I wanted to find the thickness of a film with (11-20) faces at which ScAlN2 (R3m) has an electron affinity of 1.885 eV (tolerance 0.005 eV), so I ran VASP with HSE06 at several settings. The crystal structures I started from were relaxed with r2SCAN. The settings available to me are 6.6, 8.2, 9.8 and 11.5 Å, and nothing in between.

I began with 6.6 Å, which gave 1.970 eV. The value from my first run was too high, and that run had used the last setting available in that direction. That left one side only, so I tried 8.2 Å and got 1.960 eV. Still not far enough, so I pushed on to 9.8 Å, which gave 1.883 eV. That falls within the tolerance, so I did not need further runs. It took three runs in all.